Calculations with LDA, performed in VASP, are used to find the strain along [0001] under uniaxial stress at which ScAlO3 (R32) has a minimum direct gap of 4.373 eV, allowing a deviation of 0.005 eV. Before these calculations, the structures had been relaxed with PBE. Calculations are available only at the settings -2.4, -1.2, 0, +1.2 and +2.4 %.

At 0 %, the first calculation yields 4.341 eV.

Since the result is too low and its dependence on the setting is not yet known, a second calculation is made at +1.2 %, giving 4.357 eV.

A straight line through the last two runs reaches the target at about +2.4 %. The nearest available setting is +2.4 %, which gives 4.370 eV.

Since this value is within the tolerance of the target value, no further runs are needed.